### How the volume per atom of FeCo2Ni (C2/m) responds to strain along [010] under uniaxial stress

The target is a volume per atom of 11.156 Å³ for FeCo2Ni (C2/m), with a tolerance of 0.006 Å³. The setting varied is the strain along [010] under uniaxial stress. Each run uses EAM in LAMMPS 22 Jul 2025. Runs were possible only at the settings -1.5, 0, +1.5 and +3 %.

Run one is at -1.5 %, with a result of 11.097 Å³. The result so far is too low. It is known that stretching a crystal usually gives it more volume. The next run therefore uses 0 %. It gives 11.158 Å³. The tolerance is met, and the search stops after two runs. By interpolation, the setting for exactly 11.156 Å³ is about -0.05 %.